Problem: which of 12 crystals of space group Cm has a maximum zone-centre phonon frequency without LO shift of 222 cm⁻¹, within 30 cm⁻¹? I calculate the maximum zone-centre phonon frequency without LO shift with MACE-MPA-0+D3(BJ) in MACE 0.3.16, one candidate at a time.

The table below shows the bulk modulus for every candidate, taken from earlier calculations.

| candidate | bulk modulus (GPa) |
|---|---|
| Pt2SnSe3S3 | 51.46 |
| SiGeP2 | 43.64 |
| Hg5Te3Se2 | 39.85 |
| HfTi2Pb3O9 | 99.17 |
| Ga2TeSe | 28.58 |
| GaInAsN | 61.21 |
| Sb4AsTe4Br | 33.15 |
| Al5GaAs4P2 | 91.14 |
| AlB3PN3 | 92.83 |
| GaIn2Se2S | 30.32 |
| Cd3HgBr3Cl5 | 15.64 |
| Li3TaNb2O9 | 140.65 |

Among crystals of space group Cm, a higher bulk modulus has mostly gone with a higher maximum zone-centre phonon frequency without LO shift in earlier results, and this guides my choice.

I start with Li3TaNb2O9, whose maximum zone-centre phonon frequency without LO shift comes out as 904 cm⁻¹.

To bring the value down I need a lower bulk modulus, so I calculate GaInAsN (61.21 GPa) and find 517 cm⁻¹.

Too high. I move to a lower bulk modulus and choose Ga2TeSe (28.58 GPa), which gives 268 cm⁻¹.

A straight line through the last two results puts the target at a bulk modulus of about 22.55 GPa. Of the crystals left, Cd3HgBr3Cl5 comes nearest (15.64 GPa), and it gives 226 cm⁻¹.

That matches the target of 222 cm⁻¹ within the tolerance, so I stop here.